# Controlling the transverse strain of NbVNi6 (C2/m) through the strain along [001] under uniaxial stress

To locate the strain along [001] under uniaxial stress giving a transverse strain of 0.7 % (within 0.1 %) for NbVNi6 (C2/m), a series of MACE-MPA-0 calculations was run in MACE 0.3.16. The grid of settings comprised -2, -1, +1 and +2 % only.

A first calculation was made at +2 % and gave -0.7 %. The value obtained so far was too low. Since a crystal that is stretched in one direction usually shrinks across it, the next run used -1 %, which gave 0.4 %. The straight line through the previous two runs crossed the target at about -1.8 %. At -2 %, the setting nearest to this, the value was 0.7 %. This lay close enough to the target of 0.7 %, and the search stopped after three runs.